At which biaxial strain in the (001) plane does the in-plane stress of MnIr (P4/mmm) reach 4.592 GPa, within 1.000 GPa? PBEsol calculations in Quantum ESPRESSO answer this. Only the settings -2.4, -1.2, +1.2 and +2.4 % can be computed.

The search starts at +2.4 %, which gives 8.746 GPa.

The current value is too high, and more stretching needs more tensile stress. This points to -1.2 % as the next setting. It gives -5.340 GPa.

Drawing a straight line through the last two points puts the target near +1.3 %. At +1.2 %, the nearest available setting, the value is 4.864 GPa.

That result meets the target of 4.592 GPa within the tolerance. The search stops after three runs.